At which share of O replaced by S does CdO (zinc blende) reach a volume per atom of 22.4 Å³, within 0.4 Å³? This is answered with PBEsol calculations in GPAW. Only the settings 0, 25, 50, 75 and 100 % are available for calculation.

The first run, at 0 %, gives 16.1 Å³.

At the starting setting, which lies at one end of the range, the value came out too low. All remaining candidates lie on one side of this setting. Of these, 50 % was run next. Its result is 19.9 Å³.

From a straight line through the last two results, the target lies at about 83 %. The next run is at 75 % and gives 22.2 Å³.

This result matches the target of 22.4 Å³ within the tolerance. The search ends here, after three runs.

Every run described above appears in the table below, listed in the order it was made.

| share replaced (%) | volume per atom (Å³) |
|---|---|
| 0 | 16.1 |
| 50 | 19.9 |
| 75 | 22.2 |